Searching among crystals that contain iron for a crystal with a chosen density

The aim is to find which of 15 crystals that contain iron has a density of 7.56 g/cm³, within 0.20 g/cm³, calculating one candidate at a time with PBEsol in VASP 6.6.1.

The mean atomic mass is already known for each candidate and is listed below.

```
candidate	mean atomic mass (u)
Mn2Fe3 (C2/m)	55
CrFeN2 (P-4m2)	34
V6FePd (Pm-3)	58
Fe4C (Pm-3m)	47
FeNi4Pd (P-3m1)	66
Fe2Co2NiPt (P4mm)	81
TiFePbBiO6 (Imm2)	62
Fe2Mo2N (P4/mmm)	64
FeSiPb (Ima2)	97
Sr2FeWO6 (Fm-3m)	51
MnFeNiPt (P4mm)	91
HfVFe2 (Heusler)	85
CdFePb2O4 (Pmmm)	81
TiFePd6 (P4/mmm)	93
MnFeNi3Cu3 (P-4m2)	60
```

In earlier results for crystals that contain iron, mean atomic mass and density mostly rise together: a higher mean atomic mass goes with a higher density. This guides the choice. The first candidate is HfVFe2, with a density of 10.80 g/cm³. Since the result is above the target, Sr2FeWO6 is chosen next for its lower mean atomic mass of 51 u. Its result is 6.88 g/cm³. Next, V6FePd is chosen, since its mean atomic mass of 58 u lies nearest to the 57 u given by a straight line through the last two results. It gives 7.62 g/cm³. Being within the tolerance, this crystal concludes the search.